### Finding a crystal with a given lattice parameter a among crystals of space group P-4m2 that contain sulfur

Among 10 crystals of space group P-4m2 that contain sulfur, I look for one whose lattice parameter a is 3.787 Å within 0.020 Å. Each candidate gets its own SevenNet-l3i5 calculation in SevenNet 0.13.0.

Below, each candidate is listed with its mean atomic mass, which I already have.

```
candidate,mean atomic mass (u)
MgHgS2,72
Hf3TiS8,70
Bi2SCl2O,89
ZrSnS4,56
MgZnS2,38
Zn4TeSeS2,67
YNbS2O2,46
Zn2SeS,60
ZnCuS2,48
CdZnS2,60
```

I choose the next candidate using a trend seen earlier for crystals of space group P-4m2 that contain sulfur: where the mean atomic mass is higher, the lattice parameter a is mostly larger as well.

1. I start with Zn4TeSeS2, which gives 4.029 Å.
2. The result is above the target. Next is ZnCuS2, with a lower mean atomic mass of 48 u, which gives 3.783 Å.

That matches the target of 3.787 Å within the tolerance, and I stop after two runs.